Tuning the mean nearest-neighbour distance of CsSnI2Br (P4/mmm) through the biaxial strain in the (001) plane

This search looks for the biaxial strain in the (001) plane that gives CsSnI2Br (P4/mmm) a mean nearest-neighbour distance of 3.1993 Å, within 0.0020 Å. Each run is a calculation with LDA in GPAW. Runs were possible at a fixed set of values, namely 0, +0.8, +1.6 and +2.4 %.

A first run at 0 % returns 3.1712 Å.

So far the value is too low. Physics tells us that stretching a crystal usually moves its atoms apart. That points the search toward +1.6 %. The run there gives 3.1918 Å.

By a linear estimate, the target lies near +2.18 %. The next run uses the closest setting, +2.4 %. It returns 3.2038 Å.

The search ends without a match. Settings +1.6 % and +2.4 % are neighbours, and the target of 3.1993 Å lies between their results. Neither result is within the tolerance, though. The closer of the two is +2.4 %, at 3.2038 Å. A straight line between them would reach the target at about +2.10 %.